## AlGaIn2Sb4 (Pmm2): adjusting share of Sb replaced by As to reach a set maximum zone-centre vibration frequency

At what share of Sb replaced by As does AlGaIn2Sb4 (Pmm2) have a maximum zone-centre vibration frequency of 332.08 cm⁻¹, within 2.00 cm⁻¹? PBEsol runs in VASP 6.6.1 are used to find out. The available settings are 0, 25, 50, 75 and 100 %, and nothing in between can be run.

Run one: 50 %, giving 315.95 cm⁻¹. Too low so far. With a single point the direction is unknown, so 25 % is tried next, giving 302.58 cm⁻¹. From the last two runs, a linear estimate gives roughly 80 %. 75 % is the nearest setting on offer, and it yields 327.83 cm⁻¹. The change helped but did not suffice. At 100 %, further along, the value is 337.59 cm⁻¹. Between 75 % and 100 %, two neighbouring settings, the result passes 332.08 cm⁻¹. Neither is close enough. 75 % is nearest, with 327.83 cm⁻¹. By a straight line, the target would be reached at about 86 %.